We have 11 crystals that contain cadmium, and we want to find one with a basal-plane thermal expansion coefficient at 300 K of 18.3 ×10⁻⁶/K, within 1.0 ×10⁻⁶/K. The basal-plane thermal expansion coefficient at 300 K is calculated with PBEsol in VASP 6.6.1, one candidate at a time.

For each candidate, the formation energy is already known from earlier calculations. The table that follows lists them.

```
candidate,structure,formation energy (eV/atom)
CdHgSeS,P3m1,-0.368
CaCd2P2,P-3m1,-0.585
CaCd2Sb2,P-3m1,-0.453
K4CdAsP,R3m,-0.361
Zn2CdS3,P3m1,-0.723
CdPb2SeS2,P-3m1,-0.518
CaCd2As2,P-3m1,-0.583
CdZnS2,P3m1,-0.685
CdSe,NiAs type,-0.437
CdCN2,R-3m,0.045
K4CdP2,R-3m,-0.331
```

Among crystals that contain cadmium, a higher formation energy mostly goes together with a larger basal-plane thermal expansion coefficient at 300 K, as earlier results show. This gives us a useful hint for choosing the next candidate. We start with Zn2CdS3, whose basal-plane thermal expansion coefficient at 300 K comes out as 6.2 ×10⁻⁶/K. Since the value is too low, a crystal with a higher formation energy is chosen next. This is CaCd2Sb2, with -0.453 eV/atom, and it gives 13.2 ×10⁻⁶/K. From a straight line through the two most recent results, we aim for a formation energy of about -0.256 eV/atom. The nearest candidate left is K4CdP2, at -0.331 eV/atom, and the calculation gives 34.3 ×10⁻⁶/K. A straight line through the last two results puts the target at a formation energy of about -0.424 eV/atom. Of the candidates left, CdSe comes nearest, with -0.437 eV/atom, and it gives 17.7 ×10⁻⁶/K. Because this result is within the tolerance, this crystal is the one we were looking for.